We ask which of 10 crystals of three elements has a density of 8.462 g/cm³, within 0.400 g/cm³. The density is calculated with WC in GPAW, one candidate at a time.

The table below lists the mean atomic mass of each candidate, which is already known.

| candidate | structure | mean atomic mass (u) |
|---|---|---|
| GaCo3N | Pm-3m | 52.1 |
| Ca2MgTe3 | P-3m1 | 81.2 |
| HfTaC2 | P4/mmm | 95.9 |
| NaBe2Ge2 | P4/nmm | 37.3 |
| AlInS3 | R3c | 47.6 |
| In4SbP3 | P-43m | 84.2 |
| MnPtSn | half-Heusler | 122.9 |
| LuTaO4 | I-4m2 | 70.0 |
| ZnCdSe2 | P-4m2 | 83.9 |
| TaW2Mo | Pmmm | 161.1 |

Among crystals of three elements, a higher mean atomic mass has mostly gone together with a higher density in earlier results, and the search makes use of this.

Starting with HfTaC2, we obtain a density of 13.730 g/cm³. Being above the target, this result leads us to GaCo3N, which has a lower mean atomic mass of 52.1 u. The calculation returns 8.445 g/cm³. Since this result falls within the tolerance, this is the crystal that was sought, found after two runs.